We determine the shear strain between [11-20] and [0001] at which PtS2 (CdI2 type) has a minimum direct gap of 0.524 eV. The tolerance is 0.010 eV. Calculations use rVV10 as implemented in the unnamed code. Calculations are available only at 0, +2.25, +4.5 and +6.75 %.

We begin with +6.75 %, which gives 0.502 eV. A value that is too low results from the first, extreme setting. Only the settings on one side stay in play. +4.5 % follows and gives 0.562 eV. No available setting meets the target. The neighbouring settings +4.5 % and +6.75 % bracket 0.524 eV, but both miss the tolerance. +6.75 % comes closest and gives 0.502 eV. A straight line between the two results crosses the target near +5.9 %.